Among 14 crystals that contain germanium, a crystal with a density of 11.073 g/cm³ (tolerance 0.300 g/cm³) is sought. Candidates are calculated one after the other with PBEsol using VASP 6.6.1. For each candidate, the mean atomic mass is available in advance, as shown below.

| candidate | structure | mean atomic mass (u) |
|---|---|---|
| TiWSi2Ge2 | P4mm | 72.2 |
| PdPtSiGe | Cc | 100.6 |
| CdCu2GeS4 | P1 | 55.0 |
| Ba2SiGeO6 | Fm-3m | 47.1 |
| TiGe3O8 | P2/m | 32.8 |
| AgGeBO4 | I-4 | 36.5 |
| GeSnO4 | P-6m2 | 42.6 |
| AuPdGe2 | Pmn2_1 | 112.2 |
| Mg2ZnSi2GeP6 | Cm | 35.7 |
| NiPdSiGe | Pmn2_1 | 66.5 |
| CaAg2GeO4 | I-42m | 49.1 |
| Ge2SeS | P4/nmm | 64.1 |
| ZrHf2GeO8 | C222 | 54.1 |
| GeSn | Pmna | 95.7 |

In earlier results for crystals that contain germanium, the mean atomic mass and the density mostly rise together: a higher mean atomic mass is accompanied by a higher density. The choice of candidates follows this trend.

1. Starting with Ba2SiGeO6, the result is 6.909 g/cm³.
2. As the value lies below the target, GeSn is selected, having a higher mean atomic mass of 95.7 u. It gives 5.590 g/cm³.
3. With GeSn, the distance to the target increases, so the mean atomic mass cannot be the only relevant quantity. The search is carried on. Since the result is too low, a higher mean atomic mass is required. The candidate AuPdGe2 (112.2 u) gives 10.791 g/cm³.

This is the crystal that was sought, and the search ends after three runs.